Screening of crystals with the antifluorite structure for a target elastic constant C12

Among 12 crystals with the antifluorite structure, a crystal with an elastic constant C12 of 27.5 GPa, within 3.0 GPa, is sought. Candidates are calculated one after the other with LDA in VASP.

Earlier calculations provide the formation energy of every candidate, as shown below.

| candidate | formation energy (eV/atom) |
|---|---|
| Li2S | -1.465 |
| Cd2Ge | 0.111 |
| Ag2Se | 0.045 |
| Hg2Sn | 0.035 |
| In2Cd | 0.041 |
| Li2Se | -1.310 |
| Na2Se | -1.074 |
| Mg2Ge | -0.314 |
| Cu2Se | 0.029 |
| In2Au | -0.270 |
| Cd2Si | 0.210 |
| Mg2Pb | -0.088 |

Among crystals with the antifluorite structure, a higher formation energy has mostly been found together with a higher elastic constant C12 in earlier results. The choice of the next candidate is guided by this.

A first calculation was made for Li2S, giving 23.3 GPa. Since the result was too low, Li2Se was chosen next for its higher formation energy of -1.310 eV/atom. A value of 21.2 GPa was obtained. The result for Li2Se moved away from the target, against the rule of thumb, so the formation energy is evidently not all that counts. The search was continued. Since the result was too low, Na2Se was chosen next for its higher formation energy of -1.074 eV/atom. A value of 17.8 GPa was obtained. With Na2Se, the result moved in the wrong direction, contrary to the rule of thumb. The formation energy alone is evidently not decisive, and the search was carried on. To bring the result up, a candidate with a higher formation energy is needed. The next calculation is for Mg2Ge, with a formation energy of -0.314 eV/atom, and gives 25.5 GPa. Since this crystal meets the target, it is taken as the result of the search, which required four runs.